### Which of the crystals of three elements comes closest to a target mean nearest-neighbour distance?

Which of 13 crystals of three elements has a mean nearest-neighbour distance of 1.728 Å, within 0.020 Å? The mean nearest-neighbour distance is calculated with PET-OMat-S in UPET 0.3.1, one candidate at a time. For each candidate, the mean atomic mass is known in advance. It is listed here.

\begin{tabular}{lrr}
\hline
candidate & structure & mean atomic mass (u) \\
\hline
SiGe2Pb & R3m & 95.1 \\
CaGa2As2 & R-3m & 65.9 \\
Ga3AlAs4 & P-4m2 & 67.0 \\
Ga2CS & P6\_3/mmc & 45.9 \\
LiCuS & P-42m & 34.2 \\
Ta3GeN & Cmcm & 125.9 \\
ZrSiO4 & I4\_1/amd & 30.6 \\
FeCoB2 & Pmc2\_1 & 34.1 \\
RuMoN2 & P6\_3/mmc & 56.3 \\
FeCo3Si2 & Cm & 48.1 \\
Na3BSe3 & C2/c & 45.2 \\
Si4Ge3C & Amm2 & 42.8 \\
Co4NiRh & P3m1 & 66.2 \\
\hline
\end{tabular}

Among crystals of three elements, a higher mean atomic mass mostly goes with a larger mean nearest-neighbour distance, according to earlier results. This helps us choose the next candidate.

1. For the first candidate, Ta3GeN, we obtain a mean nearest-neighbour distance of 2.268 Å.
2. Since the value is too high, we look for a lower mean atomic mass. Co4NiRh, at 66.2 u, gives 2.488 Å.
3. For Co4NiRh the result moved the wrong way. The mean atomic mass is a useful guide but not a complete one, so we continue. Since the value is too high, we look for a lower mean atomic mass. ZrSiO4, at 30.6 u, gives 1.725 Å.

Since this crystal meets the target, the search is finished after three runs.